Among 14 arsenic-doped crystals, the task is to find one with a substitution energy of 0.54 eV, within 0.07 eV. Candidates were run with r2SCAN+D3(BJ) in the unnamed plane-wave code, one by one.

Below, each candidate is listed with its change in volume per atom as found in earlier calculations.

| candidate | crystal structure | defect | change in volume (%) |
|---|---|---|---|
| ZrHf2Se4S2 | Cm | As-doped, cell of 27 atoms | -1.340 |
| Hf3Te4S2 | P3m1 | As-doped, cell of 36 atoms | -0.841 |
| Sn2TeSeS2 | Cm | As-doped, cell of 24 atoms | -0.433 |
| Zr3PtTe4S4 | Pm | As-doped, cell of 24 atoms | -0.389 |
| W3MoS8 | Pmm2 | As-doped, cell of 24 atoms | -0.076 |
| AgBC4N4 | P-43m | As-doped, cell of 40 atoms | 2.951 |
| BiSbTeSe2 | R3m | As-doped, cell of 35 atoms | -1.601 |
| CdHgTeS | P-4m2 | As-doped, cell of 32 atoms | 0.217 |
| NbMoS4 | Cm | As-doped, cell of 36 atoms | -0.092 |
| HfSeS | P-3m1 | As-doped, cell of 48 atoms | -0.355 |
| CdCu2SiS4 | Pmn2_1 | As-doped, cell of 32 atoms | 1.134 |
| PtTe2 | CdI2 type | As-doped, cell of 27 atoms | -1.517 |
| NbSe2 | P6_3/mmc | As-doped, cell of 24 atoms | -0.687 |
| WMo2SnTe8 | Pm | As-doped, cell of 24 atoms | -1.607 |

Earlier data on arsenic-doped crystals point the way here. Those with a larger change in volume per atom mostly show a higher substitution energy. The search begins with As-doped HfSeS, which gives 2.29 eV. That is too high, so a crystal with a smaller change in volume per atom comes next: As-doped WMo2SnTe8, with a change in volume per atom of -1.607 %. It gives 0.52 eV. This crystal meets the target of 0.54 eV and is the one we wanted. The search took two runs.